For Co3Cu4 (R-3m), we search for the biaxial strain in the (0001) plane that gives a volume per atom of 11.84 Å³ within 0.02 Å³, calculating each setting with PET-OMat-S in UPET. Keep in mind that calculations are available only at 0, +1, +2 and +3 %, so the answer has to be one of these settings.

Starting at 0 %, we find 11.37 Å³. So far the result is too low. Recall that stretching a crystal usually gives it more volume. Following that, we try +2 % next and obtain 11.69 Å³. From the last two runs, a linear estimate gives roughly +2.9 %. The closest available choice is +3 %, where we find 11.85 Å³. This meets the target of 11.84 Å³ within the tolerance, so no further runs are needed.

The following table gathers every run from the steps above, in the order they were made.

| strain (%) | volume per atom (Å³) |
|---|---|
| 0 | 11.37 |
| 2 | 11.69 |
| 3 | 11.85 |